### Finding the biaxial strain in the (001) plane that gives HfCl4 (P2/c) a wanted density

At which biaxial strain in the (001) plane does the density of HfCl4 (P2/c) reach 3.977 g/cm³, within 0.008 g/cm³? To answer this, calculations with PBE+D3(BJ) in VASP 6.6.1 are run at several settings. For this question we are restricted to runs at -1.5, -0.75, 0, +0.75 and +1.5 %.

A first calculation at 0 % returns 3.899 g/cm³.
The result up to this point is too low. It is known that stretching a crystal usually lowers its density, so the setting has to be shifted accordingly, and with -0.75 % the calculation gives 3.944 g/cm³.
A straight line through the last two runs reaches the target at about -1.30 %. The nearest available setting is -1.5 %, and there the result is 3.982 g/cm³.
Since this is within the tolerance, no further runs are needed, and the search ends after three runs.